For CrO (P4_2/mmc), which biaxial strain in the (001) plane brings the density to 4.826 g/cm³, give or take 0.010 g/cm³? We find out by running r2SCAN in VASP. In this set of calculations, runs are possible at -1.6, -0.8, 0, +0.8 and +1.6 % and nowhere in between.

We start at 0 % and get 4.869 g/cm³. We are too high at the moment. Recall that stretching a crystal usually lowers its density. Following that, we try +0.8 % next, which gives 4.820 g/cm³. This lands close enough to 4.826 g/cm³, and we stop.